**Search for the pressure at which Rh (fcc) reaches a target lattice parameter a**

The lattice parameter a of Rh (fcc) is to reach 3.741 Å, within 0.004 Å, by choice of the pressure. Runs use PET-MAD-S 1.6 in UPET. The available settings are limited to 0, 5, 10 and 15 GPa.

Starting at 0 GPa gives 3.803 Å. So far the result is too high, and because pressure usually shortens the lattice parameters, the search moves to 5 GPa: 3.778 Å. Not far enough yet. A run further on, at 10 GPa, yields 3.755 Å. A linear estimate through the last two results gives about 13.0 GPa. Nearest available is 15 GPa: 3.734 Å. The search ends without a match. The results for 10 GPa and 15 GPa, which are neighbours, bracket 3.741 Å, yet both fall outside the tolerance. The closest is 15 GPa at 3.734 Å, and linear interpolation puts the target near 13.3 GPa.